Problem: at which biaxial strain in the (001) plane does the mean nearest-neighbour distance of SiGeN2O (Cc) reach 1.704 Å, within 0.001 Å? We answer this with PET-OMAD-S calculations in UPET. Calculations are available only at the following settings: -3, -1.5, 0, +1.5 and +3 %.

We begin at 0 % and obtain 1.699 Å. Recall that stretching a crystal usually moves its atoms apart. The value so far being too low, the next run takes +3 %, and the result is 1.712 Å. The linear estimate from the last two runs is about +1.2 %. Taking the nearest setting, +1.5 %, we find 1.705 Å. We have reached the target of 1.704 Å within the tolerance, so we stop.